## Finding a target transverse speed of sound among crystals of space group R3m

This memo tracks a search through 11 crystals of space group R3m for a transverse speed of sound of 2.9 km/s, within 0.1 km/s. Each candidate is run separately with MACE-MPA-0 in MACE. The table gives the mean atomic mass of each candidate, which is known in advance.

| candidate | mean atomic mass (u) |
|---|---|
| ScZn3InO6 | 41.1 |
| Zn5Cd2O7 | 47.4 |
| Ga3In2N5 | 50.9 |
| MgAlInO4 | 32.9 |
| CuAg3SO | 72.5 |
| GaB3Sb3P | 62.3 |
| ScCdSbS | 77.8 |
| TiTa2Co9 | 78.3 |
| Ti4VCN4 | 31.0 |
| InBAsN | 53.6 |
| GdTlTeSe | 142.1 |

Earlier results for crystals of space group R3m show that a higher mean atomic mass mostly goes with a lower transverse speed of sound. We use that to guide the choice.

1. We start with Ti4VCN4. Its transverse speed of sound is 5.4 km/s.
2. The result is above target, so a higher mean atomic mass is called for. TiTa2Co9 has 78.3 u and comes out at 3.0 km/s.

This is the crystal we were looking for, so the search stops after two runs.